# Searching crystals that contain niobium for a given density of states near the Fermi level

The question was which of 13 crystals that contain niobium has a density of states near the Fermi level of 1.340 states/eV per atom, within 0.040 states/eV per atom. I calculated the density of states near the Fermi level one candidate at a time with PBEsol in CP2K 2026.2. The table below collects the volume per atom of the candidates from earlier calculations.

```
candidate         volume per atom (Å³)
TiNbSi4 (Amm2)                    14.4
Nb4ZnPt (C2/m)                    16.7
ScNbPt2 (Amm2)                    16.9
Ta2Nb4CN2 (C2)                    13.4
HfNb4N5 (C2/m)                    10.8
Hf2Nb3 (Fmmm)                     19.1
TiNbC (R3m)                       13.4
NbRhIr2 (P4/mmm)                  14.5
Nb6AlSb (Pm-3)                    17.9
Nb4BTe2C (P-3m1)                  16.5
NbMo3 (P2_1/m)                    16.2
Nb2MoSi4Ge2 (Cm)                  14.8
NbRu (P4/mmm)                     15.6
```

The guide here was a trend from earlier results for crystals that contain niobium, in which a larger volume per atom mostly comes with a higher density of states near the Fermi level. Starting with Nb4ZnPt, I got a density of states near the Fermi level of 0.837 states/eV per atom. Too low, so I picked Hf2Nb3, whose volume per atom of 19.1 Å³ is larger. Its result was 1.481 states/eV per atom. A straight line through the last two results puts the target at a volume per atom of about 18.6 Å³. Of the candidates left, Nb6AlSb comes nearest (17.9 Å³), and it gave 1.329 states/eV per atom. That matches the target of 1.340 states/eV per atom, so the search among the crystals ended here after three runs.